Setting strain along [111] under uniaxial stress so that WO3 (ReO3 type) has the wanted mean nearest-neighbour distance

Question: at which strain along [111] under uniaxial stress does the mean nearest-neighbour distance of WO3 (ReO3 type) reach 1.908 Å, within 0.001 Å? Answered with PBE calculations in CP2K. Only the settings -2.4, -1.2, 0, +1.2 and +2.4 % are open for runs.

First run at 0 %: 1.904 Å. The last result is too low, and stretching a crystal usually moves its atoms apart. The next run therefore uses +1.2 % and gives 1.906 Å. From a linear estimate, the target lies at about +2.4 %. Running the nearest setting, +2.4 %: 1.908 Å. This meets the target: +2.4 %, with 1.908 Å.